Search among films with (11-20) faces for a given ionisation energy

We seek, among 15 films with (11-20) faces, one whose ionisation energy is 5.86 eV within 0.06 eV, calculating the ionisation energy of one candidate at a time with PBE in VASP 6.6.1.

Band gap of the candidates, from earlier calculations:

```
candidate	crystal structure	film	band gap (eV)
Al4C3(11-20)	R-3m	5.0 Å	0.273
GaInN2(11-20)	P3m1	8.5 Å	0.657
NaLiAl2S4(11-20)	P3m1	7.7 Å	2.432
SnPb4Se5(11-20)	R-3m	4.4 Å	1.382
GaBPN(11-20)	R3m	9.6 Å	0.916
AlGaAsN(11-20)	R3m	7.2 Å	0.417
GaIn4Sb5(11-20)	R3m	7.0 Å	0.299
B2SbAs(11-20)	P3m1	3.6 Å	0.933
BeSe(11-20)	wurtzite	7.3 Å	3.220
ZnHgTeS(11-20)	R3m	6.5 Å	1.061
Mg2SeS(11-20)	P3m1	12.5 Å	2.988
Mg4TeSe3(11-20)	R3m	10.8 Å	2.162
HgCdSe2(11-20)	P3m1	4.4 Å	1.714
In4P3N(11-20)	R3m	6.1 Å	0.591
In2B2P3N(11-20)	–	7 Å, N at the surface	0.805
```

Among films with (11-20) faces, a larger band gap has mostly gone with a higher ionisation energy in earlier results. The choice of candidate follows this trend.

First, AlGaAsN(11-20). Result: 5.01 eV. Below the target, so the choice moves to a larger band gap. HgCdSe2(11-20) (1.714 eV) gives 5.71 eV. Linear estimate from the last two results: band gap about 1.992 eV. Closest remaining candidate: Mg4TeSe3(11-20), at 2.162 eV. Result: 5.67 eV. Against the rule of thumb, Mg4TeSe3(11-20) moved the result away from the target. Band gap alone does not decide, and the search goes on. Since the last result is too low, the next candidate has a larger band gap: NaLiAl2S4(11-20), at 2.432 eV, giving 5.83 eV. This crystal is the one sought, and the search ends.